Which of the crystals that contain oxygen has the wanted Young's modulus?

Among 12 crystals that contain oxygen, we look for one with a Young's modulus of 127.1 GPa, within 6.0 GPa. The Young's modulus is calculated with MACE-MPA-0 using MACE 0.3.16, for one candidate after another. Each candidate's volume per atom has been calculated before, and the values are summarised below.

| candidate | structure | volume per atom (Å³) |
|---|---|---|
| CaTiSO2 | P3m1 | 14.17 |
| TiIrO4 | P2_1/c | 10.09 |
| SiSn3O8 | P2 | 11.11 |
| ZrRuPb2O6 | Fm-3m | 13.75 |
| ScAlGa2O6 | P-6m2 | 10.91 |
| In4SiO8 | C2/m | 13.64 |
| PaBa2NdO6 | Fm-3m | 18.45 |
| Yb4SO3 | Pm-3m | 15.79 |
| Ge2N2O | Imm2 | 14.12 |
| CdIrO3 | Cmcm | 11.73 |
| Sc2SnPbO6 | R3 | 13.49 |
| SrTi2GeO6 | P4/mmm | 12.06 |

Since earlier results for crystals that contain oxygen show that a larger volume per atom mostly goes with a lower Young's modulus, we can use the volume per atom to guide the choice.

Our first choice is SiSn3O8, and its Young's modulus turns out to be 244.9 GPa.

This is too high, so a crystal with a larger volume per atom comes next: Yb4SO3, with 15.79 Å³. It gives 122.3 GPa.

That is close enough to 127.1 GPa, and the search ends with this crystal.